**Target density for ZnCdHg3Te4Se (Cm): search over the biaxial strain in the (010) plane**

It is to be determined at which biaxial strain in the (010) plane a density of 6.648 g/cm³ ± 0.010 g/cm³ is obtained for ZnCdHg3Te4Se (Cm). PBE calculations are run in VASP for this. No settings other than 0, +0.8, +1.6 and +2.4 % are accessible for the runs.

The search is started at 0 %, where 6.712 g/cm³ results. It is known that stretching a crystal usually lowers its density. With the current value too high, the search was therefore moved to +1.6 %, which gave 6.585 g/cm³.

The last two runs are joined by a straight line, which meets the target at about +0.81 %. The nearest setting, +0.8 %, gives 6.649 g/cm³. With this, the target of 6.648 g/cm³ is met within the tolerance, and the search is ended.